We search 12 mercury-doped crystals for a change in volume per atom of 0.426 %, allowing 0.100 % either way. One candidate at a time, the change in volume per atom is calculated with PBEsol in VASP 6.6.1. Earlier calculations give us a starting point: the distance to the site's neighbours of each candidate, shown in the table below.

```
candidate    crystal structure                                                                defect  mean distance to neighbours (Å)
Al2GaInAs3P               Amm2                                            Hg-doped, cell of 32 atoms                            2.581
GaInSbAs                  P3m1                                            Hg-doped, cell of 36 atoms                            2.712
Tl2SiF6                  Fm-3m                                            Hg-doped, cell of 36 atoms                            2.946
GaIn3S6                     R3                                            Hg-doped, cell of 30 atoms                            2.711
AlGaAg2Se4                 I-4                                            Hg-doped, cell of 32 atoms                            2.626
AlGa2InP4                P-42m                                            Hg-doped, cell of 32 atoms                            2.513
Cd2SeS                    P3m1  Hg-doped, −2.4% biaxial strain in the (0001) plane, cell of 36 atoms                            2.607
Li2ZrTeO6                   R3                                            Hg-doped, cell of 40 atoms                            2.169
Cu2ZnSnS4                I-42m                                            Hg-doped, cell of 32 atoms                            2.520
InAlSb2                    R3m                                            Hg-doped, cell of 28 atoms                            2.779
AuPt                   WC type                                            Hg-doped, cell of 36 atoms                            2.844
AlGaIn3P5                  R3m                                            Hg-doped, cell of 40 atoms                            2.541
```

Earlier results for mercury-doped crystals show that those with a larger distance to the site's neighbours mostly have a smaller change in volume per atom. We use this to guide the choice among the candidates.

The search opens with Hg-doped AlGaAg2Se4, whose calculated change in volume per atom is 1.379 %.

The result is above the target. We therefore move to a larger distance to the site's neighbours and try Hg-doped InAlSb2 (2.779 Å), which gives 0.573 %.

A linear estimate from the last two results suggests a distance to the site's neighbours of roughly 2.807 Å. Hg-doped AuPt, with 2.844 Å, is the nearest candidate left, and its result is 0.371 %.

This is the crystal we were looking for.